The question is which biaxial strain in the (110) plane gives SiGeO4 (I-4) a minimum direct gap of 5.389 eV, to within 0.010 eV, and it is answered by PBE calculations in SIESTA. The geometries were taken from an earlier relaxation with r2SCAN, a method different from the one used here. Here the available settings are -2.4, -1.2, 0, +1.2 and +2.4 %, and results exist for no others.

Starting at 0 %, the result is 5.344 eV. This is too low, and with a single run it is not clear which way to go, so a second run is made at +2.4 %. It gives 5.173 eV. The last step went the wrong way, so the next run is at −2.4 %, on the other side. It gives 5.422 eV. Taking the last two runs as points on a straight line puts the target at roughly −1.8 %. Running at −1.2 %, as near to that as the settings allow, gives 5.391 eV. This meets the target of 5.389 eV within the tolerance, which ends the search.

For reference, all of these runs are collected in the following table in the order they were made.

```
strain (%),minimum direct gap (eV)
0,5.344
2.4,5.173
-2.4,5.422
-1.2,5.391
```